I wanted one of 14 crystals that contain lanthanum with a bulk modulus of 126.0 GPa, within 5.0 GPa. The candidates were calculated one by one with MACE-MPA-0 in MACE 0.3.16.

These are the mean nearest-neighbour distance values from earlier calculations, one per candidate:

<table>
<tr><th>candidate</th><th>mean nearest-neighbour distance (Å)</th></tr>
<tr><td>La2LuTaO7 (Cmmm)</td><td>2.16</td></tr>
<tr><td>La8Te3Se3N4 (Pm)</td><td>2.64</td></tr>
<tr><td>La2YScO6 (P2_1/c)</td><td>2.20</td></tr>
<tr><td>La2VAlO6 (P4/mmm)</td><td>2.07</td></tr>
<tr><td>Ba2LaVCu2O8 (P4/mmm)</td><td>2.11</td></tr>
<tr><td>LaLuBiP (R3m)</td><td>2.96</td></tr>
<tr><td>CaLa2SnO6 (P2_1/c)</td><td>2.18</td></tr>
<tr><td>LaCo4Ni (Cmmm)</td><td>2.50</td></tr>
<tr><td>LaSb (rock salt)</td><td>3.28</td></tr>
<tr><td>LaGaInNi (Cmmm)</td><td>2.68</td></tr>
<tr><td>LaYAl2O6 (P-3m1)</td><td>1.96</td></tr>
<tr><td>LaTaSi2O8 (I-4)</td><td>1.76</td></tr>
<tr><td>KLaRu2O6 (Amm2)</td><td>2.13</td></tr>
<tr><td>LaYH2O4 (P-1)</td><td>1.64</td></tr>
</table>

What helps here is that, in earlier results for crystals that contain lanthanum, a larger mean nearest-neighbour distance has mostly come with a lower bulk modulus. So the mean nearest-neighbour distance can guide which one to check.

Starting with La2VAlO6, the calculated bulk modulus is 183.4 GPa. Since the result is above the target, I picked a crystal with a larger mean nearest-neighbour distance, La8Te3Se3N4 with 2.64 Å, and got 53.6 GPa. Going by a straight line through the last two results, the target sits at roughly 2.32 Å in mean nearest-neighbour distance. Next is La2YScO6 (2.20 Å), the closest match left, at 145.6 GPa. Too high. Moving to a larger mean nearest-neighbour distance, the next candidate is LaCo4Ni (2.50 Å), which gives 126.3 GPa. This one meets the target of 126.0 GPa, so the search ends here after four runs.